### Searching crystals that contain iodine for a target density

Can one of 16 crystals that contain iodine reach a density of 3.5 g/cm³? A match within 0.1 g/cm³ counts. We test candidates one after another with LDA, run in VASP 6.6.1. Here are the candidates with their mean atomic mass, which is already known.

```
candidate,mean atomic mass (u)
CsTlI3 (cubic perovskite),144
BiI (rock salt),168
MgI2 (R-3m),93
Sn2AsI (R-3m),110
Ba2FeI6 (Fm-3m),121
CsPbI2Br (P4/mmm),135
Mg2AsI (P3m1),63
CsKHI (P4mm),75
Ca4SiIBr3 (P-43m),62
LiAsI4 (C2/m),98
CsPbI3 (Pnma),144
Rb3ICl2 (P-6m2),76
YI3 (C2/m),117
Ca2IBr3 (P-6m2),74
RbPbI2Br (Pmmm),125
CdI2 (P6_3mc),122
```

Earlier results for crystals that contain iodine show a pattern. Those with a higher mean atomic mass mostly have a higher density. This guides the choice of the next candidate.

LiAsI4 comes first. It gives 5.3 g/cm³. To bring the value down, we need a lower mean atomic mass. Mg2AsI has 63 u and gives 3.5 g/cm³. This crystal is the one that was sought, and the search stops.